Which of 12 crystals of two elements has a volume per atom of 11.047 Å³, within 0.800 Å³? We calculate the volume per atom for one candidate at a time, with SCAN+rVV10 in VASP. The mean atomic mass needs no new calculation. The table shows it for each candidate.

```
candidate  structure  mean atomic mass (u)
Cu5Ag         P4/mmm                 70.93
BaO         P6_3/mmc                 76.66
Bi2Se3           R3m                130.97
FeNi          P4/mmm                 57.27
TiMo            Cmmm                 71.91
PtRu          P4/mmm                148.07
ZnO         wurtzite                 40.69
Te2C            Cmce                 89.07
PbO2          rutile                 79.73
Te2C       CdI2 type                 89.07
NiO        CsCl type                 37.35
BN          P6_3/mmc                 12.41
```

Among crystals of two elements, a higher mean atomic mass mostly goes with a larger volume per atom, as earlier results show. This guides our next pick.

We start with Bi2Se3. The result is 29.206 Å³. This is too high. So we pick a crystal with a lower mean atomic mass: ZnO, with 40.69 u. It gives 11.735 Å³. ZnO meets the target with 11.735 Å³. The search takes two runs.